At which pressure does the density of Ge4Te3Se (C2/m) come to 7.1 g/cm³, within 0.1 g/cm³? We determine this with PBEsol in GPAW 26.7.0. Calculations are possible at 0, 2, 4 and 8 GPa and at no intermediate or further settings.

At 4 GPa, the first run yields 6.8 g/cm³. The value so far is too low. Since pressure raises the density, the next run moves to 8 GPa, which gives 7.1 g/cm³. With this value inside the tolerance, no further run is needed.